Which of 10 crystals of space group P4/mmm that contain germanium has a transverse speed of sound of 1.76 km/s, within 0.07 km/s? The transverse speed of sound is calculated with PET-MAD-S 1.6 in UPET 0.3.1, one candidate at a time.

Each candidate's mean nearest-neighbour distance, as found in earlier calculations, appears in the table below.

```
candidate	mean nearest-neighbour distance (Å)
Mg4SiGe	2.7450
Ge2SeS	2.7673
LuIn2Ge	2.9924
TaWGe4	2.7191
GeSnSeS	2.8648
CsGeI2Cl	3.0417
HfPdGe2	2.7999
CsGeI2F	2.8607
Cs2GeSnI6	3.2466
CsGeI2Br	3.1099
```

Earlier results for crystals of space group P4/mmm that contain germanium show that those with a larger mean nearest-neighbour distance mostly have a lower transverse speed of sound. This guides the choice among the candidates.

1. The first candidate is HfPdGe2, with a transverse speed of sound of 1.86 km/s.
2. Too high, so the search moves to a larger mean nearest-neighbour distance. The choice is CsGeI2F, with 2.8607 Å, which gives 1.74 km/s.

This is the crystal that was looked for, and the search stops here.